In this example we ask at which share of Ga replaced by In the density of AlGa3P4 (Amm2) reaches 3.976 g/cm³, within 0.030 g/cm³. We answer the question with calculations using PBE in the unnamed code. The calculations can be carried out only at the following settings: 0, 33.3, 66.7 and 100 %.

At 33.3 %, the calculated value is 3.788 g/cm³. We are below the target, and from one result we cannot yet tell the direction. We therefore calculate at 100 % as well, with the result 4.125 g/cm³. The last two runs define a straight line, which crosses the target at approximately 71 %. At the nearest available setting, 66.7 %, we obtain 3.977 g/cm³. The value agrees with the target of 3.976 g/cm³ within the tolerance, which concludes the search after three runs.

All of the calculations described above are gathered below, listed in the order in which they were made.

| share replaced (%) | density (g/cm³) |
|---|---|
| 33.3 | 3.788 |
| 100 | 4.125 |
| 66.7 | 3.977 |